### Screening crystals that contain rhodium for a target mean nearest-neighbour distance

We are given 13 crystals that contain rhodium and need one with a mean nearest-neighbour distance of 2.67 Å, to within 0.02 Å. Candidates are calculated one by one using r2SCAN in VASP 6.6.1.

Already available for each candidate is its mean atomic mass, as listed here.

| candidate | mean atomic mass (u) |
|---|---|
| Al4NiRhRu2 (Pmm2) | 59 |
| RhSbSe (P2_13) | 101 |
| Au3Rh (Cu3Au type) | 173 |
| Rh2Bi (antifluorite) | 138 |
| CrRh3 (Cu3Au type) | 90 |
| ScRhTe (half-Heusler) | 92 |
| GdRh3B (Pm-3m) | 95 |
| Al6CuRh (P-6m2) | 41 |
| Li8Al3GaRh4 (P-43m) | 39 |
| Ta6PtRh (P4/mmm) | 173 |
| K2NaRhF6 (Fm-3m) | 32 |
| RhSbO4 (I4_1md) | 48 |
| CoRh (CsCl type) | 81 |

Earlier results for crystals that contain rhodium show that those with a higher mean atomic mass mostly have a larger mean nearest-neighbour distance. This guides the choice of the next candidate.

We begin with CoRh and obtain 2.56 Å.

Too low, then. Next is RhSbSe, whose mean atomic mass of 101 u is higher, and it yields 2.58 Å.

As the value falls short of the target, the next candidate should have a higher mean atomic mass. This is Au3Rh, at 173 u, which gives 2.86 Å.

From a linear estimate, the target corresponds to a mean atomic mass near 124 u. The closest remaining crystal is Rh2Bi, at 138 u, and its result is 2.67 Å.

This is the crystal we were looking for, so the search ends.